Using r2SCAN+SOC in the unnamed plane-wave code, we calculate the effective hole mass of 10 crystals of space group P3m1 one at a time until one reaches 0.09 mₑ, within 0.02 mₑ. From earlier calculations, the band gap of each candidate is already known, and the values are listed below.

```
candidate    band gap (eV)
Si11Ge                0.70
MgPb5Te3Se3           0.56
ZnCdHgSe3             0.31
Al3SbAsP              0.63
MgCdHgSe3             0.57
MgCd5Te3Se3           0.60
B3SbAsP               0.52
ScIn2BN4              0.95
Sc3Ga5N8              2.48
Si5GeC6               2.10
```

To decide which candidate to try, we rely on earlier results for crystals of space group P3m1, in which those with a larger band gap mostly also have a larger effective hole mass.

B3SbAsP is calculated first, and its effective hole mass is 0.25 mₑ.

The result is too high, so we pick ZnCdHgSe3, which has a smaller band gap of 0.31 eV. Its calculation gives 0.10 mₑ.

We have therefore found the crystal in question and can stop here.